Using VASP with r2SCAN+rVV10, the workflow calculates the band gap of 12 crystals of three elements one by one until it finds a value of 3.59 eV, within 0.10 eV.

Each candidate's formation energy has been calculated before, and the table below summarizes these results.

```
candidate          formation energy (eV/atom)
ScBN2 (P-3m1)                           −0.24
GeSnS4 (P-3m1)                          −0.43
HfCo2Si2 (I4/mmm)                       −0.73
In2Si2O7 (C2/m)                         −2.59
CdHgBr4 (P-4m2)                         −0.92
In2BiSb (P4mm)                          −0.03
NaMg2As2 (R-3m)                         −0.47
Cu7AgO4 (P2/m)                          −0.48
WTeSe (Pm)                              −0.32
SrSnO3 (P6_3mc)                         −2.28
ScBN2 (P3m1)                            −0.28
SiHCl2 (P2_1/c)                         −0.90
```

Earlier results for crystals of three elements indicate that a higher formation energy mostly goes with a smaller band gap, and the workflow uses this to choose among the candidates.

Starting the search, In2BiSb is calculated first and gives 0.00 eV. With the last result too low, SrSnO3 is chosen next for its lower formation energy of −2.28 eV/atom. Its calculation gives 3.01 eV. The result falls short of the target, so the search moves to In2Si2O7, whose formation energy of −2.59 eV/atom is lower. It gives 3.61 eV. The result matches the target of 3.59 eV within the tolerance, so the search stops with this crystal.